## Sc2TeSe2 (single layer): setting the mean nearest-neighbour distance by biaxial strain in its plane

For Sc2TeSe2 (single layer), runs with MACE-MPA-0+D3(BJ) in MACE 0.3.16 search for the biaxial strain in its plane that brings the mean nearest-neighbour distance to 2.6973 Å, within 0.0020 Å. At settings other than 0, +1.2, +2.4 and +3.6 %, no runs can be done.

Starting at 0 % yields 2.6879 Å. Next is +1.2 %, chosen because stretching a crystal usually moves its atoms apart and the value so far is too low. It gives 2.6985 Å. The target of 2.6973 Å is met within the tolerance, and the search is complete after two runs. Exactly 2.6973 Å would correspond, by interpolation, to about +1.06 %.